Problem: which of 9 crystals that contain copper has a mean nearest-neighbour distance of 2.374 Å, within 0.030 Å? The mean nearest-neighbour distance is calculated with MACE-MPA-0 in MACE 0.3.16, one candidate at a time.

Known in advance is the mean atomic mass of every candidate:

| candidate | structure | mean atomic mass (u) |
|---|---|---|
| Zn5CuO6 | Cm | 40.5 |
| ZrAlCu2 | Heusler | 61.3 |
| GaInCuO4 | R3m | 44.6 |
| Mg3Cu2O5 | Immm | 28.0 |
| Cu3Pt | Cu3Au type | 96.4 |
| BaCaCu2Se4 | P4/mmm | 77.5 |
| NiCu3 | C2/m | 62.3 |
| Cr6CoCu | P-6m2 | 54.3 |
| ScInCu2S4 | P222_1 | 51.9 |

Among crystals that contain copper, a higher mean atomic mass has mostly gone with a larger mean nearest-neighbour distance in earlier results, so the search uses this as a guide. Starting with BaCaCu2Se4, the result is 2.665 Å. Above the target: a lower mean atomic mass is needed, and Cr6CoCu, at 54.3 u, gives 2.421 Å. The straight line through the last two points meets the target at a mean atomic mass near 49.8 u. The candidate closest to this is ScInCu2S4 (51.9 u): 2.377 Å. That matches the target of 2.374 Å, and the search stops after three runs.